The target is an energy above the bulk of 0.147 J/m² ± 0.002 J/m² for BP (Fmm2). The required number of layers is found from LDA runs in GPAW 26.7.0. Calculations are available only at 1, 2, 3 and 5 layers.

Starting at 2 layers gives 0.144 J/m².

The result lies below the target. To find the direction, we calculate at 3 layers and obtain 0.100 J/m².

Reversing direction to 1 layer yields 0.148 J/m².

After three runs, the result at 1 layer, 0.148 J/m², matches the target.

The complete sequence of runs is given in the following table.

| layers | energy above the bulk (J/m²) |
|---|---|
| 2 | 0.144 |
| 3 | 0.100 |
| 1 | 0.148 |